# Identifying a crystal with the target density among crystals of space group P3m1

Among 9 crystals of space group P3m1, we look for one with a density of 5.64 g/cm³ within 0.40 g/cm³, calculating candidates one at a time with PBEsol in Quantum ESPRESSO. Each candidate's mean atomic mass, already known, is listed in the table.

| candidate | mean atomic mass (u) |
|---|---|
| InNi2Au2Pd2Ge | 113.95 |
| Si5C | 25.41 |
| Ta3Nb3CN2 | 95.73 |
| Al5BP2N4 | 21.97 |
| SiPbC2 | 64.83 |
| In2BAsP2 | 62.89 |
| Ti3SiO8 | 24.97 |
| Zn2CdHgSe4 | 94.96 |
| Ga3AsN2 | 52.02 |

Since earlier results for crystals of space group P3m1 show that a higher mean atomic mass mostly goes with a higher density, the choice follows this trend.

1. We start with Ta3Nb3CN2, whose density comes out as 11.82 g/cm³.
2. The value exceeds the target, so Ga3AsN2, with a lower mean atomic mass of 52.02 u, comes next and gives 5.89 g/cm³.

This is the crystal sought, and the search ends.